The target is a Young's modulus of 70 GPa ± 2 GPa for Li8HfO6 (R-3). The required share of Li replaced by Na is found from SevenNet-0 runs in SevenNet. Calculations are available only at 12.5, 62.5, 75 and 100 %.

At 12.5 %, the result is 105 GPa. The first run, at an extreme setting, gave a value too high, so only settings on one side remain. 75 % is next and gives 86 GPa. The direction is right, the step too small. At 100 %, further on, the result is 71 GPa. This is within tolerance, and the search ends.